Target: a transverse speed of sound of 3.157 km/s, within 0.070 km/s. Candidates: 13 crystals of space group R-3m that contain sulfur. Each is calculated in turn with MACE-MPA-0 in MACE.

Known mean atomic mass for each candidate:

| candidate | mean atomic mass (u) |
|---|---|
| LiInS2 | 46.47 |
| SnPb4Te3S2 | 139.44 |
| NbSn3S8 | 58.79 |
| Mg2SeS | 39.91 |
| Hg2SeS | 128.05 |
| BaMgS2 | 56.44 |
| CsPt2S3 | 103.21 |
| ZrSn3S8 | 58.65 |
| Pb5SeS4 | 124.32 |
| InAuS2 | 93.98 |
| Sn2SeS | 87.11 |
| Zr3HfS8 | 59.05 |
| TiSn3S8 | 55.04 |

For crystals of space group R-3m that contain sulfur, earlier results indicate that the transverse speed of sound is mostly lower where the mean atomic mass is higher. The search uses this to decide which candidate to try. Run 1 is Pb5SeS4. Its transverse speed of sound comes out as 1.805 km/s. This is too low. The next candidate is NbSn3S8, whose mean atomic mass is lower, at 58.79 u. It gives 2.306 km/s. The result is below the target. Mg2SeS has a lower mean atomic mass (39.91 u) and is tried next. It gives 3.621 km/s. By a straight line through the two latest results, the target lies near a mean atomic mass of 46.57 u. LiInS2 is closest among the rest, at 46.47 u, and gives 2.882 km/s. No match found. Going by the results so far and the search rule, the wanted crystal should have a mean atomic mass from 39.91 u to 46.47 u. No untried candidate has a mean atomic mass in this range. The closest result was 2.882 km/s, for LiInS2.